Screening crystals of space group P-3m1 by maximum zone-centre phonon frequency without LO shift

The question: which of 15 crystals of space group P-3m1 has a maximum zone-centre phonon frequency without LO shift of 365 cm⁻¹, within 20 cm⁻¹? The maximum zone-centre phonon frequency without LO shift is calculated with MACE-MPA-0+D3(BJ) in MACE, one candidate at a time.

The following table lists the bulk modulus of the candidates. All values come from earlier calculations.

| candidate | bulk modulus (GPa) |
|---|---|
| ZrPtS4 | 43.46 |
| ZrHf4Se10 | 30.75 |
| Sr3ZrTi2O9 | 169.67 |
| Bi4Sb2Se3 | 40.51 |
| Zr2Hf3Se10 | 30.61 |
| Sr3SeO2 | 62.94 |
| PtSnS4 | 47.97 |
| LaSc2N3 | 170.98 |
| ZrTi2S6 | 43.24 |
| Sn5Se2S8 | 37.54 |
| AlInCu2O4 | 137.36 |
| K3TaSb2O9 | 158.02 |
| ScGaCu2O4 | 130.78 |
| Ba2SrTi3O9 | 180.51 |
| Li2MgO2 | 115.87 |

Among crystals of space group P-3m1, a higher bulk modulus mostly goes with a higher maximum zone-centre phonon frequency without LO shift. Earlier results show this. It guides which candidate to try next.

1. We calculate Sn5Se2S8 first. Its maximum zone-centre phonon frequency without LO shift is 344 cm⁻¹.
2. The result is too low. ZrTi2S6 has a higher bulk modulus, namely 43.24 GPa. It comes out at 354 cm⁻¹.

This is the crystal we were looking for. Its result matches the target, 365 cm⁻¹.